## Adjusting biaxial strain in the (111) plane to bring BaZrO3 (cubic perovskite) to a target density

I search for the biaxial strain in the (111) plane that gives BaZrO3 (cubic perovskite) a density of 6.12 g/cm³ (tolerance 0.02 g/cm³), calculating with PBEsol in GPAW. The settings available to me are -2, -1, 0, +1 and +2 %, and no others.

First run at +1 %: 6.21 g/cm³. The last result is too high, and stretching a crystal usually lowers its density. I therefore chose +2 % as the next setting. Result: 6.13 g/cm³. The result matches the target of 6.12 g/cm³ closely enough, so I end the search.